## The density of crystals that contain lead: locating a match

The task: find, among 10 crystals that contain lead, a crystal whose density equals 5.46 g/cm³ to within 0.10 g/cm³. LDA calculations in CP2K handle one candidate at a time. Each candidate comes with a known mean atomic mass, listed below.

```
candidate           mean atomic mass (u)
Si5Ge3PbC3 (Cm)                       50
AlGePbH (P3m1)                        77
Sn3PbO4 (I4mm)                        78
LaPb3 (Cu3Au type)                   190
ZrTiSnPb3O9 (Pm)                      68
Pb3Se2S (Immm)                       135
Tl2GePbTe2 (R3m)                     157
Ti4AlPbC2 (P-6m2)                     56
Pb2OF2 (C2/m)                         94
ZnPb2SeS2 (P3m1)                     104
```

For crystals that contain lead, earlier results link a higher mean atomic mass mostly to a higher density. We pick candidates with this in mind.

1. A first calculation for Pb2OF2 yields 8.39 g/cm³.
2. Since the value is too high, we choose Si5Ge3PbC3, with a lower mean atomic mass of 50 u, and obtain 5.22 g/cm³.
3. Fitting a straight line to the last two results places the target at a mean atomic mass of about 53 u. Ti4AlPbC2, at 56 u, is the closest of those left, and its result is 6.70 g/cm³.

The results so far and the search rule put the mean atomic mass of the wanted crystal between 50 u and 56 u. No untried candidate falls in that range, so the search ends without a match. The closest result belongs to Si5Ge3PbC3, with 5.22 g/cm³.